This memo sets out a search among 10 crystals that contain nitrogen for an effective hole mass of 0.824 mₑ within 0.020 mₑ, calculating one candidate at a time with r2SCAN in the unnamed code.

Previous calculations provide the minimum direct gap for each candidate, as follows.

```
candidate            minimum direct gap (eV)
B4PN3 (P-43m)                          2.112
ZnSiN2 (R3m)                           1.157
AlIn4BN6 (P3m1)                        0.384
Ga5InN6 (R3)                           1.776
Al2BN3 (P6_3mc)                        5.100
BeSiN2 (Pna2_1)                        5.962
MgGeN2 (I-42d)                         3.187
SnPN3 (Amm2)                           2.041
YSc8AlGa2N12 (C2/m)                    0.880
YInAsN (P3m1)                          1.274
```

In crystals that contain nitrogen, earlier calculations show the effective hole mass tending to be larger when the minimum direct gap is larger. Candidates are chosen with this in mind. We began with YSc8AlGa2N12, which gives 0.356 mₑ. Next comes Al2BN3, chosen for its larger minimum direct gap of 5.100 eV because the last result was too low, and it yields 0.828 mₑ. This is the crystal sought, and the search ends after two runs.